At what biaxial strain in the (0001) plane does the volume per atom of Ba4Ta2O9 (P6_3/m) reach 17.10 Å³, to within 0.04 Å³? We answer this with calculations using PET-OMAD-S in UPET. The choice is restricted to -2.4, -1.2, 0, +1.2 and +2.4 %, since these are the only settings at which a run can be made.

Our first calculation is made at 0 %. It gives 17.54 Å³. So far the value is too high. Physics gives a clear hint here: stretching a crystal usually gives it more volume. Following that hint, we move to -1.2 % and obtain 17.32 Å³. By a straight-line estimate from the two latest runs, we need about -2.4 %. The closest setting is -2.4 %, which gives 17.09 Å³. This result lies within the tolerance, which completes the search.